### Progress on finding the strain along [010] under uniaxial stress that gives SiGe3N4O2 (P1) the wanted uniaxial stress

Using MACE-MPA-0+D3(BJ) in MACE, we searched for the strain along [010] under uniaxial stress that brings the uniaxial stress of SiGe3N4O2 (P1) to −1.18 GPa, with a tolerance of 0.20 GPa. The set of settings we were able to run comprises -1.6, -0.8, +0.8 and +1.6 % and nothing else.

Our starting point was +1.6 %, where the calculation gave 2.26 GPa. Since more stretching needs more tensile stress, and the value found so far was too high, the search shifted to −0.8 %, where the result was −1.09 GPa. That is close enough to the target of −1.18 GPa, and no further runs were needed.